Crystals of space group P2/m: locating a crystal with a prescribed shear modulus

Among 8 crystals of space group P2/m, the aim was to find one with a shear modulus of 179.3 GPa within 4.0 GPa. The shear modulus was calculated for one candidate at a time with PET-MAD-S 1.6+D3(BJ) in UPET 0.3.1.

The mean nearest-neighbour distance of each candidate, known from earlier calculations, is listed below.

```
candidate  mean nearest-neighbour distance (Å)
ScSbTeSe2                                2.746
YSc2GaN4                                 2.208
ScAg2AsS4                                2.625
BiSbTe3                                  3.044
HfSi3O8                                  1.802
ScAg2BiS4                                2.679
SbAsTeSe2                                2.757
ZrSnS4                                   2.564
```

Among crystals of space group P2/m, earlier results showed that the shear modulus was mostly lower where the mean nearest-neighbour distance was larger, and candidates were chosen accordingly.

A first calculation for SbAsTeSe2 yielded a shear modulus of 20.1 GPa. The result was too low, so a crystal with a smaller mean nearest-neighbour distance was chosen next: HfSi3O8, with a mean nearest-neighbour distance of 1.802 Å. It gave 180.7 GPa. With this result, the crystal that was looked for had been found.